**Share of Hf replaced by Zr needed to reach a target density in HfO2 (Pbca)**

For HfO2 (Pbca), the question is which share of Hf replaced by Zr gives a density of 9.265 g/cm³, within 0.200 g/cm³. Calculations with PBEsol, run in VASP 6.6.1, are used to answer it. The data set covers the settings 0, 25, 50, 87.5 and 100 % and no others.

The first run, at 100 %, gives 5.848 g/cm³. Run one used an extreme setting and fell short of the target. With only one direction left to try, 87.5 % came next and gave 6.391 g/cm³.

The last two results, joined by a straight line, reach the target at about 21 %. Taking the nearest available setting, 25 %, gives 9.166 g/cm³. This is close enough to 9.265 g/cm³ to stop, after three runs in total.

The table below lists every run described above, in the order in which it was carried out.

| share replaced (%) | density (g/cm³) |
|---|---|
| 100 | 5.848 |
| 87.5 | 6.391 |
| 25 | 9.166 |